The aim is to determine the strain along [010] under uniaxial stress for which NiPtSiGe (P2_1/m) attains a volume per atom of 14.19 Å³, within a tolerance of 0.01 Å³. The calculations are carried out in VASP 6.6.1 with r2SCAN. Calculations are available only at the following settings: -1.5, 0, +1.5 and +3 %.

The initial setting is 0 %, and the corresponding result is 14.26 Å³. So far the result is too high. It is known that stretching a crystal usually gives it more volume. The search therefore moves to -1.5 %, which yields 14.19 Å³. This meets the target: at -1.5 % the value is 14.19 Å³, after two runs in total.